**Solving for the strain along [010] under uniaxial stress at which Sc4In3N7 (C2/m) reaches a target uniaxial stress**

Task: find the strain along [010] under uniaxial stress that brings the uniaxial stress of Sc4In3N7 (C2/m) to −5.09 GPa. The result may deviate by 0.50 GPa. We compute with PBE in VASP. We can run the calculation at -2, -1, +1 and +2 %, and at no other setting.

First run: at −1 %, the value is −2.46 GPa. The value so far is too high. We know that more stretching needs more tensile stress. The next setting is therefore −2 %. It gives −5.22 GPa.

This is close enough. The search is complete after two runs. An interpolation between the runs puts exactly −5.09 GPa at about −1.95 %.